**Search over biaxial strain in the (0001) plane for a wanted volume per atom in GeTe (R3m)**

At which biaxial strain in the (0001) plane does the volume per atom of GeTe (R3m) reach 27.720 Å³, within 0.030 Å³? Answered by r2SCAN calculations in VASP. Settings other than -0.75, 0, +0.75 and +1.5 % cannot be run.

Run 1, at +0.75 %, gives 28.066 Å³. Because stretching a crystal usually gives it more volume and the current value is too high, -0.75 % is tried next. It gives 27.701 Å³. That meets the target of 27.720 Å³ within tolerance after two runs. Search complete. An interpolation between runs puts exactly 27.720 Å³ at about -0.672 %.